## Locating a prescribed density of states near the Fermi level among films that contain titanium

This section reports on a search among 10 films that contain titanium for one with a density of states near the Fermi level of 2.0 states/eV per atom, with a tolerance of 0.1 states/eV per atom. Each candidate is calculated in turn with LDA in SIESTA 5.4.2.

The table below records the mean nearest-neighbour distance of the candidates, taken from earlier calculations.

```json
[
  {"candidate": "TiN(110)", "crystal structure": "rock salt", "film": "10.4 Å", "mean nearest-neighbour distance (Å)": 2.0343},
  {"candidate": "Ti3Sn(0001)", "crystal structure": "–", "film": "7 Å, Sn at the surface", "mean nearest-neighbour distance (Å)": 2.8090},
  {"candidate": "Ti2N(001)", "crystal structure": "I4_1/amd", "film": "8.8 Å", "mean nearest-neighbour distance (Å)": 2.0312},
  {"candidate": "TiCu(001)", "crystal structure": "P4/nmm", "film": "17.5 Å", "mean nearest-neighbour distance (Å)": 2.5236},
  {"candidate": "Ti2Cr3Mo5(010)", "crystal structure": "–", "film": "11 Å, Ti at the surface", "mean nearest-neighbour distance (Å)": 2.5652},
  {"candidate": "Ti2Al3Pt3(111)", "crystal structure": "–", "film": "9 Å, Pt at the surface", "mean nearest-neighbour distance (Å)": 2.6056},
  {"candidate": "Ti2NiRu(110)", "crystal structure": "–", "film": "9 Å, Ni at the surface", "mean nearest-neighbour distance (Å)": 2.4942},
  {"candidate": "Ti3Si2Ge10(001)", "crystal structure": "–", "film": "11 Å, Si at the surface", "mean nearest-neighbour distance (Å)": 2.5615},
  {"candidate": "TiNiSi2(100)", "crystal structure": "–", "film": "8 Å, Ti at the surface", "mean nearest-neighbour distance (Å)": 2.3651},
  {"candidate": "Mg2TiAl3Cu2(001)", "crystal structure": "–", "film": "14 Å, Ti at the surface", "mean nearest-neighbour distance (Å)": 2.5260}
]
```

Earlier results for films that contain titanium show that those with a larger mean nearest-neighbour distance mostly have a higher density of states near the Fermi level, and this guides the choice of candidates.

The first candidate is TiN(110), whose density of states near the Fermi level comes out as 0.4 states/eV per atom. Because the result is too low, a candidate with a larger mean nearest-neighbour distance followed, namely Ti3Sn(0001) with 2.8090 Å. The calculated value is 2.0 states/eV per atom. This crystal is therefore the one sought, and the search is concluded after two runs.